This section looks for the uniaxial strain along z at which the pressure of InSb (zinc blende) is 0.9 GPa, within 0.1 GPa. All runs use LDA in the unnamed code. Calculations can be carried out only at the following settings: -2, -1.5, -1, -0.5, +0.5, +1, +1.5, +2, +2.5 and +3 %.

The search starts at +2.5 %, which gives -1.1 GPa.

Because stretching a crystal lowers the pressure in it, a value that is too low indicates which side to search next. The choice is +2 %, giving -0.9 GPa.

Next, a linear estimate through the last two runs gives about -2.50 %, so the run is made at -2 %, the nearest available. It gives 1.0 GPa.

This meets the target of 0.9 GPa within the tolerance, and no further runs are needed after three runs.